# Determination of the biaxial strain in the (0001) plane required for a given minimum direct gap of GaIn3Se4 (P3m1)

This section determines, by calculation with HSE06@PBE in GPAW, the biaxial strain in the (0001) plane that gives GaIn3Se4 (P3m1) a minimum direct gap of 0.977 eV to within 0.020 eV. Structural relaxation preceded the calculations and was carried out with rev-vdW-DF2. At settings other than -0.5, 0, +0.5 and +1 %, no runs could be done.

Starting at 0 %, one obtains 0.922 eV. The result falls short of the target, and one run alone does not show which way the setting should change. A second run at +0.5 % gives 0.812 eV. The change moved the result away from the target, so the setting is taken to the other side, to −0.5 %. This gives 1.020 eV. No available setting meets the tolerance. The target of 0.977 eV lies between the results for the neighbouring settings −0.5 % and 0 %, of which −0.5 % comes closer, at 1.020 eV. A straight line through the two results reaches the target near −0.28 %.